Target: a band gap of 9.34 eV, within 0.30 eV. Candidates: 12 crystals that contain magnesium. Method: QSGW in VASP, one candidate per run. Before these calculations, all structures had been relaxed with r2SCAN.

Below, each candidate appears with its known mean atomic mass.

| candidate | structure | mean atomic mass (u) |
|---|---|---|
| Mg2TaAlO6 | Fm-3m | 35.25 |
| MgTe | NiAs type | 75.95 |
| Mg2SeS | P-4m2 | 39.91 |
| Ca2MgO3 | P-3m1 | 25.41 |
| Mg2Al3GaO8 | R-3m | 23.38 |
| MgTe | wurtzite | 75.95 |
| MgAl2O4 | spinel | 20.32 |
| MgMoN2 | P6_3/mmc | 37.07 |
| MgWN2 | P6_3/mmc | 59.04 |
| MgO | rock salt | 20.15 |
| Mg2AlGa3O8 | R-3m | 29.48 |
| MgF2 | rutile | 20.77 |

In earlier results for crystals that contain magnesium, a smaller band gap mostly comes with a higher mean atomic mass. Candidates are chosen with this in mind.

The search begins with Ca2MgO3, which gives 7.79 eV.

Since this is too low, a crystal with a lower mean atomic mass is taken next: MgAl2O4, with a mean atomic mass of 20.32 u, which gives 9.49 eV.

MgAl2O4 yields 9.49 eV, which meets the target. The search ends here.